This example shows how to search 13 crystals of space group C2/m for a formation energy of −1.94 eV/atom, to within 0.08 eV/atom, by calculating the formation energy of one candidate at a time with PBE in VASP. Earlier calculations provide the following values of the mean nearest-neighbour distance for the candidates.

```
candidate   mean nearest-neighbour distance (Å)
MgBe2Pb2S5                                2.292
LiFePd2O4                                 1.906
GeSnBi4Te8                                3.071
NbCuO3                                    1.885
WP2                                       2.396
Zn2CuSnO4                                 1.956
Mg4SiSnO8                                 1.914
MgTiCu2O4                                 1.889
Ni3Cu2Sn2                                 2.475
TaNb5C2N4                                 2.191
In2Ag3Sn2                                 2.959
Co2IrRu                                   2.582
TaCu                                      2.509
```

Among crystals of space group C2/m, a larger mean nearest-neighbour distance has mostly gone with a higher formation energy in earlier results, and this helps us decide what to try next.

The search starts with Ni3Cu2Sn2, for which we obtain 0.07 eV/atom.

The result is above the target, so the next candidate should have a smaller mean nearest-neighbour distance. We choose NbCuO3, with 1.885 Å, and get −1.97 eV/atom.

The result is near enough to −1.94 eV/atom, and this crystal is the one we wanted.